## Screening crystals of space group Fm-3m for a given formation energy

Among 13 crystals of space group Fm-3m, which one has a formation energy of -1.82 eV/atom, within 0.10 eV/atom? PBEsol calculations in VASP 6.6.1 are run for one candidate at a time.

Candidates and their known mean atomic mass:

| candidate | mean atomic mass (u) |
|---|---|
| K3LaCl6 | 46.89 |
| Pr2TiZnO6 | 49.11 |
| Ba2MgWO6 | 57.88 |
| Rb2AgBiCl6 | 70.05 |
| Rb2NbBiO6 | 56.88 |
| K2TaAsO6 | 43.01 |
| Sr2LuFeO6 | 50.20 |
| Nb3Mo | 93.67 |
| CrAu7 | 178.85 |
| ZnHg3 | 166.79 |
| CoNi6Pt | 75.77 |
| AlAg3 | 87.65 |
| Ca6SnO8 | 32.48 |

For crystals of space group Fm-3m, mean atomic mass and formation energy mostly rise together: a higher mean atomic mass, a higher formation energy. This guides which candidate comes next. The first candidate is K3LaCl6. Its formation energy is -2.08 eV/atom. Too low, so the search moves to a higher mean atomic mass. Rb2NbBiO6 has 56.88 u and gives -1.87 eV/atom. That matches -1.82 eV/atom. Search done after two runs.